### Crystals of space group R3m screened for a given shear modulus

A shear modulus of 32.32 GPa, within 2.00 GPa, is looked for among 12 crystals of space group R3m. Candidates are calculated singly with MACE-MPA-0 in MACE.

The mean nearest-neighbour distance of each candidate, known from earlier calculations, is listed in the table below.

```
candidate	mean nearest-neighbour distance (Å)
Mg3Cu4O7	1.97
Ga3InSb4	2.71
SiPb3	2.78
ZrWSiC	2.29
TaWSiC	2.25
ZnGeN2	1.90
CuGeBiSe	2.53
AlFe3N4	1.85
CoNiSi2Sb2	2.52
InCdSbS	2.65
AlGaIn5N7	2.07
Cu4SiP10	2.23
```

The candidates were chosen with the help of a trend seen in earlier results for crystals of space group R3m: where the mean nearest-neighbour distance is larger, the shear modulus is mostly lower. A first calculation for SiPb3 yields 5.83 GPa. The result is below the target. ZrWSiC, whose mean nearest-neighbour distance is smaller (2.29 Å), is calculated next, and 58.12 GPa is obtained. Following a straight line through the last two results, a mean nearest-neighbour distance of about 2.53 Å should fit. CuGeBiSe, with 2.53 Å, is the nearest remaining and gives 14.76 GPa. Fitting a straight line to the last two results gives a mean nearest-neighbour distance of about 2.43 Å. So CoNiSi2Sb2 is next, at 2.52 Å. Its result is 25.42 GPa. Search outcome: no match. According to the guiding rule and the values computed so far, the wanted crystal should have a mean nearest-neighbour distance in the range 2.29 Å to 2.52 Å. No candidate left untested falls within this range. The closest value, 25.42 GPa, was given by CoNiSi2Sb2.